# Which of the crystals of space group P3m1 has the wanted elastic constant C11?

Among 15 crystals of space group P3m1, which one reaches an elastic constant C11 of 147 GPa within 7 GPa? The elastic constant C11 is calculated for a single candidate at a time, using SevenNet-l3i5+D3(BJ) in SevenNet 0.13.0.

From earlier calculations, the mean nearest-neighbour distance of each candidate is already known, and the table below lists these values.

```
candidate,mean nearest-neighbour distance (Å)
AlIn2N3,2.0271
AlIn2As3,2.5518
AlIn3P4,2.4762
Ga3InS4,2.3904
AlIn2P3,2.4474
Zn2PBr,2.3763
CuAgI2,2.6431
LaAgTeO,2.4390
Zr2SeS3,2.5853
Ga4TeSe2S,2.4718
LuYO3,2.2395
AlIn2Sb3,2.7439
Sn4SeS7,2.5942
GaAlP2,2.3550
Ga4TeSe3,2.4899
```

Among crystals of space group P3m1, a larger mean nearest-neighbour distance has mostly gone together with a lower elastic constant C11 in earlier results. This helps us decide which candidate to try. For the first candidate, AlIn2P3, the calculation gives 109 GPa. Too low, so we move to a smaller mean nearest-neighbour distance and try Zn2PBr (2.3763 Å). Its result is 84 GPa. For Zn2PBr the result moved the wrong way, against the rule of thumb, which shows that the mean nearest-neighbour distance does not settle everything. The search continues. To bring the result up, we choose LuYO3, whose mean nearest-neighbour distance is smaller at 2.2395 Å. The calculation gives 259 GPa. Going by a linear estimate through the last two results, the target lies at a mean nearest-neighbour distance near 2.3271 Å. Among the remaining crystals, GaAlP2 is closest with 2.3550 Å, and it gives 144 GPa. With this result inside the tolerance, the search has found its crystal after four runs.